Calculations with PBEsol in VASP 6.6.1 determine the biaxial strain in the (001) plane at which the volume per atom of NiPt2IrSi4 (Pm) comes to 13.744 Å³, within 0.030 Å³. The available settings are limited to -4.5, -3, -1.5 and 0 %.

The first run, at 0 %, gives 13.980 Å³.

So far the value was too high. The next setting, -1.5 %, lies on the side indicated by the fact that stretching a crystal usually gives it more volume. Its result was 13.753 Å³. This is within the tolerance. The search ends after two runs.